Calculations with PET-MAD-S 1.6+D3(BJ) in UPET were used to find the biaxial strain in the (0001) plane giving InCuSi2O6 (R3) a density of 5.64 g/cm³, within 0.01 g/cm³. The set of settings was fixed in advance at -0.5, 0, +0.5 and +1 %, so runs could be made at these values only.

A first run at -0.5 % gave 5.76 g/cm³. With the value so far too high, the search moved to the side indicated by the physics, because stretching a crystal usually lowers its density. The run at 0 % gave 5.71 g/cm³. A straight line through the last two runs reached the target at about +0.70 %. The nearest setting available, +0.5 %, gave 5.68 g/cm³. From the last two runs, a linear estimate pointed to about +1.17 %. At +1 %, the nearest setting available, the result was 5.64 g/cm³. This was close enough to 5.64 g/cm³, and the search was closed after four runs.